# Determination of the biaxial strain in the (001) plane that sets the density of Ba2SrTi3O9 (Cmmm)

Target: a density of 5.628 g/cm³ for Ba2SrTi3O9 (Cmmm), within 0.007 g/cm³. Parameter: biaxial strain in the (001) plane. Method: MACE-MPA-0 in MACE. Calculations are available only at the following settings: -0.5, 0, +0.5 and +1 %.

Run 1 at 0 % gives 5.610 g/cm³. The last value is too low. Because stretching a crystal usually lowers its density, the search moves to -0.5 %. The result there is 5.644 g/cm³. The search ends without a match. Between the adjacent settings -0.5 % and 0 % the result crosses the target of 5.628 g/cm³, yet both results lie outside the tolerance. Best result: 5.644 g/cm³, at -0.5 %. Estimated setting for 5.628 g/cm³ by linear interpolation: about -0.26 %.